### VBiSe4 (Cm): setting the lattice parameter b by pressure

Goal of this search: a lattice parameter b of 3.5130 Å for VBiSe4 (Cm), with a tolerance of 0.0020 Å. The setting varied is pressure. Calculations use LDA in CP2K 2026.2. Only a limited set of settings is available. It consists of 0, 0.5, 1 and 2 GPa.

The search begins at 0 GPa, with a result of 3.5238 Å.

Our value is too high. Because pressure usually shortens the lattice parameters, the search moves toward 0.5 GPa. That run gives 3.5134 Å. That is close enough to 3.5130 Å. The search stops after two runs.